The aim was to find the biaxial strain in the (0001) plane at which the Fermi velocity of Cu3Ge (P-6m2) reached 10.01 ×10⁵ m/s, within 0.02 ×10⁵ m/s. This was answered with PBEsol calculations in GPAW. The set of settings was fixed in advance at -1.5, -0.75, 0, +0.75 and +1.5 %, so runs could be made at these values only.

A first run at 0 % gave 9.94 ×10⁵ m/s. The value was too low. With only one run, the direction was unknown, so a second run followed at -0.75 %, giving 10.05 ×10⁵ m/s. Results for -0.75 % and 0 %, neighbouring settings, fell on either side of 10.01 ×10⁵ m/s, both outside the tolerance, so no setting was found. The result for -0.75 %, 10.05 ×10⁵ m/s, was the closest. On a straight line between the two results the target would be reached at about -0.48 %.